## Screening crystals that contain lanthanum for their maximum zone-centre phonon frequency without LO shift

Using r2SCAN in VASP, we calculate the maximum zone-centre phonon frequency without LO shift of 11 crystals that contain lanthanum one by one until a value of 570 cm⁻¹, within 20 cm⁻¹, is found.

As a starting point, earlier calculations supply the mean nearest-neighbour distance of each candidate, summarised below.

| candidate | structure | mean nearest-neighbour distance (Å) |
|---|---|---|
| LaAu | Cmcm | 3.155 |
| LaHg3 | Cu3Au type | 3.360 |
| LaNbC2 | P4/mmm | 2.459 |
| LaAgO2 | R-3m | 2.137 |
| LaSe | rock salt | 3.051 |
| LaAu2 | P6/mmm | 2.934 |
| LaBe | CsCl type | 3.129 |
| LaBi | rock salt | 3.331 |
| ThLa | CsCl type | 3.545 |
| LaGa2 | P6/mmm | 2.767 |
| LaMg | CsCl type | 3.445 |

Earlier results for crystals that contain lanthanum show that those with a larger mean nearest-neighbour distance mostly have a lower maximum zone-centre phonon frequency without LO shift. We use this to guide the choice among the candidates.

The first candidate is LaHg3. Its maximum zone-centre phonon frequency without LO shift is 94 cm⁻¹. Too low. Following the rule of thumb, we move to a smaller mean nearest-neighbour distance and calculate LaNbC2 (2.459 Å), which gives 578 cm⁻¹. The result agrees with the target within the tolerance, so the search ends with this crystal.